The target is a volume per atom of 9.643 Å³ for GeO2 (P4_2/mnm), with a tolerance of 0.020 Å³. The setting to be varied is the biaxial strain in the (001) plane. All runs use PET-OMat-S in UPET 0.3.1. The choice of setting is limited. A run can be made at -1.6, -0.8, 0, +0.8 and +1.6 % only.

We begin at +1.6 %. The result is 9.985 Å³.

So far the result is too high. It is known that stretching a crystal usually gives it more volume. The search therefore moves to +0.8 %. The value there is 9.871 Å³.

Drawing a straight line through the last two points, we expect the target near -0.80 %. The run at -0.8 %, the nearest setting, gives 9.652 Å³.

The target of 9.643 Å³ is thus met. The search required three runs.